At what strain along [001] under uniaxial stress does the transverse strain of K2PtCl4 (P4/mmm) reach 0.33 %, within 0.03 %? Calculations with PBEsol in Quantum ESPRESSO are used to answer this. Results can be obtained at -1.5, -0.75, +0.75 and +1.5 % and at no other setting.

The initial run is made at +1.5 % and gives -0.30 %. The last value was too low, and a crystal that is stretched in one direction usually shrinks across it. Accordingly, -0.75 % is tried next and yields 0.17 %. From the last two runs, a linear estimate puts the target at about -1.52 %. At -1.5 %, the nearest setting to this, the result is 0.34 %. That result lies within the tolerance, and the search is complete.